# Search for the share of Ti replaced by Zr that yields a target lattice parameter c in HfTi3NbN5 (Imm2)

The share of Ti replaced by Zr required for the lattice parameter c of HfTi3NbN5 (Imm2) to reach 15.59 Å, within a tolerance of 0.04 Å, is located by a series of r2SCAN runs in VASP 6.6.1. Only the settings 0, 33.3, 66.7 and 100 % were accessible to the calculations.

At 66.7 %, a value of 15.80 Å is obtained. This exceeds the target, and with only one run available the direction of change is unknown. A run at 33.3 % gives 15.58 Å. This result is within the tolerance, so the search was concluded.